This search looks for the biaxial strain in the (001) plane at which Al2CdSe4 (I-4) reaches a volume per atom of 25.56 Å³, within 0.02 Å³. I ran the calculations with PBEsol in GPAW. Only the settings 0, +0.8, +1.6 and +2.4 % are open to me for calculations.

Starting point: 0 %, result 25.24 Å³.

At this point the result is too low. I know that stretching a crystal usually gives it more volume, so the next setting to try is +1.6 %. It gave 25.56 Å³.

The result lies within the tolerance of the target, so no further runs are needed.